# Finding the biaxial strain in the (001) plane at which Ag5Cl4F (I4/mmm) reaches a set band gap

Which biaxial strain in the (001) plane brings the band gap of Ag5Cl4F (I4/mmm) to 0.75 eV, within 0.01 eV? Calculations with r2SCAN, done in VASP 6.6.1, settle this. Only the settings -1.2, 0, +1.2 and +2.4 % can be computed.

Run 1 is at 0 %. It gives 0.80 eV. The value is too high. One run does not show the direction. A second run at +1.2 % gives 0.85 eV. From the last two runs, a straight line puts the target at about -1.2 %. At -1.2 %, the closest setting, the run gives 0.75 eV. This is close enough. The search stops.